# SiGe4Sn3 (Cm): biaxial strain in the (001) plane required for a target volume per atom

The aim is the biaxial strain in the (001) plane that brings the volume per atom of SiGe4Sn3 (Cm) to 26.392 Å³, within 0.030 Å³. Calculations with PBEsol in the unnamed code answer this. Runs exist for -1, -0.5, 0, +0.5 and +1 % and for no other setting.

The first run, at 0 %, gives 26.624 Å³. -1 % is chosen next because the value is too high and stretching a crystal usually gives it more volume. It gives 26.302 Å³. A straight line through the last two runs reaches the target at about -0.72 %. The nearest available setting, -0.5 %, gives 26.455 Å³. The target of 26.392 Å³ falls between the results for -1 % and -0.5 %, two adjacent settings, and no available setting reaches it within tolerance. The closest run is -0.5 %, giving 26.455 Å³. Straight-line interpolation puts the target at roughly -0.71 %.